CrSb2 (Pnnm): setting the mean nearest-neighbour distance by thickness of a film with (010) faces

Using VASP with PBE, we look for the thickness of a film with (010) faces at which the mean nearest-neighbour distance of CrSb2 (Pnnm) comes to 2.731 Å, to within 0.002 Å. At settings other than 3.4, 6.9, 10.3 and 13.8 Å, no runs can be done.

With 10.3 Å as the starting point, the value is 2.736 Å. One point cannot show which way lowers the value, so a second run is made at 3.4 Å: 2.824 Å. Wrong direction. Turning to the other side, a run at 13.8 Å gives 2.731 Å. This falls within the tolerance, so the search for 2.731 Å ends with three runs.